The task: find the strain along [100] under uniaxial stress that gives Sn4SeS7 (Pm) a minimum direct gap of 0.71 eV, within 0.01 eV. We calculate with PBE+D3(BJ) in GPAW. Only a fixed set of settings is available: -3, -1.5, 0, +1.5 and +3 %.

The search starts at 0 %, with a result of 0.88 eV. The value is too high. One run does not show which way to go, so we try -1.5 %. It gives 0.83 eV.

One step more in the same direction: -3 %. The result is 0.71 eV. That is close enough to 0.71 eV, and we stop here after three runs.